Which of 10 crystals of space group P6_3/mmc has a longitudinal speed of sound of 3.445 km/s, within 0.090 km/s? To answer this, we calculate the longitudinal speed of sound of one candidate after another with PET-OMAD-S in UPET 0.3.1.

The table below lists the volume per atom of the candidates, as obtained in earlier calculations.

```
candidate  volume per atom (Å³)
Hf3Be                    18.366
Au                       16.945
SrAl2Bi2                 31.475
ScOs2                    16.253
GaInO3                   11.581
Li2CuAs                  14.591
LiLaSi                   21.843
Sc2Ge                    18.811
BaNa2                    43.675
Cu                       11.327
```

For crystals of space group P6_3/mmc, earlier results indicate that the longitudinal speed of sound is mostly lower where the volume per atom is larger. The choice of candidate is guided accordingly.

The first candidate is BaNa2. Its longitudinal speed of sound comes out as 1.942 km/s. Too low a value calls for a smaller volume per atom. The next candidate is SrAl2Bi2, at 31.475 Å³, and it yields 3.423 km/s. This crystal is therefore the one sought, and the search ends here.